# Setting the elastic constant C33 of ScInN2 (P-4m2) through the choice of biaxial strain in the (001) plane

For ScInN2 (P-4m2), the biaxial strain in the (001) plane giving an elastic constant C33 of 150.9 GPa within 3.0 GPa is located with PBEsol calculations in Quantum ESPRESSO. Calculations are available only at -2, -1, 0, +1 and +2 %.

The first run, at -1 %, gives 180.6 GPa. This is too high, and one run does not show which way to go, so a second run is made at -2 %. It gives 196.1 GPa.

A linear estimate from the last two runs puts the target at about +0.9 %. The nearest setting available is +1 %, which gives 151.8 GPa. The result matches the target of 150.9 GPa within tolerance, and no further runs are needed.